## Finding the share of As replaced by Sb that gives InAs (zinc blende) a chosen lattice parameter a

Calculations with PBEsol in GPAW 26.7.0 seek the share of As replaced by Sb at which the lattice parameter a of InAs (zinc blende) equals 6.302 Å, within 0.020 Å. Runs can be made at 0, 25, 50, 75 and 100 % only.

The first run, at 100 %, gives 6.498 Å. A result that is too high at an extreme setting leaves settings on one side only. The search therefore continued with 50 %. This run gave 6.289 Å. This is within the tolerance, and the search ended. Exactly 6.302 Å would lie at about 53.1 %, interpolated between the runs.